Suppose we need the volume per atom of CuAgCl2 (P3m1) to be 21.7 Å³, within 0.1 Å³. Calculations with PBEsol in GPAW tell us which share of Ag replaced by Na achieves this. Calculations are available only at the following settings: 0, 33.3, 66.7 and 100 %.

We begin at 66.7 % and obtain 22.4 Å³. This is too high, and from one run alone we cannot tell which way to go. A second run at 100 % gives 22.9 Å³. The last two runs, joined by a straight line, suggest about 20 %. We therefore try 33.3 %, the nearest available setting, which gives 21.9 Å³. Since the last step helped but fell short, we take a further step to 0 %, which gives 21.4 Å³. The search ends without a match. The target of 21.7 Å³ lies between the results for 0 % and 33.3 %, two neighbouring settings, yet neither is close enough. Of the two, 33.3 % comes nearest, with 21.9 Å³. Interpolating linearly between them places the target at roughly 20 %.